Target: a density of 8.08 g/cm³, within 0.09 g/cm³, among 11 crystals that contain bismuth. Each candidate is calculated separately with rev-vdW-DF2 in VASP 6.6.1.

Here is the known mean atomic mass for every candidate:

| candidate | structure | mean atomic mass (u) |
|---|---|---|
| Hg3Bi2S2Cl8 | C2/m | 91.2 |
| CoAuBi4 | C2/m | 182.0 |
| NbSn2BiO6 | R3 | 63.5 |
| Ge2BiSbSe5 | P3m1 | 96.8 |
| Ge2Bi2Te4S | R3m | 122.9 |
| Ga2BiBr | P-6m2 | 107.1 |
| BiSb3Te3Se3 | Cm | 119.4 |
| Ga3BiTe4Se2 | R3m | 108.6 |
| CoBi2Te4 | R-3m | 141.0 |
| Bi2TeS2 | R-3m | 121.9 |
| FeBiSbTe4 | R3m | 128.1 |

Guide for the choice: in earlier results for crystals that contain bismuth, those with a higher mean atomic mass mostly also have a higher density.

Candidate 1 is Ge2BiSbSe5, with a density of 6.28 g/cm³. Too low. Going to a higher mean atomic mass, I picked FeBiSbTe4 (128.1 u), which gives 7.13 g/cm³. The result is below the target, so the next candidate should have a higher mean atomic mass. CoBi2Te4 has 141.0 u and comes out at 8.07 g/cm³. So this crystal is the one, and no further candidates need checking.